Search for a given ionisation energy in films with (11-20) faces

Question: which of 11 films with (11-20) faces has an ionisation energy of 4.906 eV, within 0.070 eV? The ionisation energy is calculated with LDA in GPAW, one candidate at a time. The geometries used here were relaxed with PBEsol beforehand.

Each candidate's band gap, taken from earlier calculations:

\begin{tabular}{lrrr}
\hline
candidate & crystal structure & film & band gap (eV) \\
\hline
Na3I2Br(11-20) & P-6m2 & 8.6 Å & 3.43 \\
Si3Ge(11-20) & R3m & 7.8 Å, H-capped & 1.09 \\
CsKZn2P2(11-20) & – & 8 Å, Cs at the surface & 1.06 \\
AlInSbAs(11-20) & P3m1 & 13.0 Å & 0.73 \\
GeTe(11-20) & R3m & 12.5 Å & 0.63 \\
Ga2In2SbAsN2(11-20) & – & 7 Å, Sb at the surface & 0.17 \\
Na4H2ICl(11-20) & – & 7 Å, I at the surface & 3.14 \\
MgCdS2(11-20) & P3m1 & 4.1 Å & 2.92 \\
AlP(11-20) & wurtzite & 13.5 Å & 1.64 \\
Pb2SeS(11-20) & R-3m & 8.5 Å & 1.06 \\
AlGaInSb3(11-20) & P3m1 & 8.9 Å & 0.69 \\
\hline
\end{tabular}

Since a larger band gap has mostly meant a higher ionisation energy for films with (11-20) faces in earlier results, the next candidate is picked by its band gap.

Na4H2ICl(11-20) comes first. Its ionisation energy is 5.457 eV.

To come down, the next choice is MgCdS2(11-20), whose band gap of 2.92 eV is smaller. It gives 6.729 eV.

The result for MgCdS2(11-20) moved away from the target, against the rule of thumb, so band gap is not all that counts. The search goes on. To come down, the next choice is AlInSbAs(11-20), whose band gap of 0.73 eV is smaller. It gives 4.974 eV.

That matches the target of 4.906 eV, so this is the crystal sought, found after three runs.